Calculations with r2SCAN in VASP are made for one candidate after another, to find which of 9 crystals of four elements has a band gap of 1.169 eV within 0.050 eV.

From earlier calculations, the candidates have the following values of formation energy.

```
candidate   structure  formation energy (eV/atom)
CaCu2GeTe4        I-4                     −0.4185
NaLiNb2Se6       Amm2                     −0.8492
Hf3TiCN3         P4mm                     −1.7969
Zr2TiWSi4          Pm                     −0.6199
CaZrPb2O6        P4mm                     −2.2706
LuYAl2O6        I-42m                     −3.6186
VIrRuGe          P4mm                     −0.2542
ZrTiInC         P-6m2                     −0.8117
BaSrMn2O6       P-3m1                     −2.5913
```

The choice is guided by earlier results for crystals of four elements: in these, a higher formation energy mostly accompanies a smaller band gap.

The search begins with Zr2TiWSi4. Its band gap is calculated as 0.000 eV. The value lies below the target. The next candidate has a lower formation energy: Hf3TiCN3, at −1.7969 eV/atom, which gives 0.000 eV. As the value is below the target, BaSrMn2O6 is tried next, having a lower formation energy (−2.5913 eV/atom). It yields 1.199 eV. This crystal fulfils the requirement. No further candidates are examined.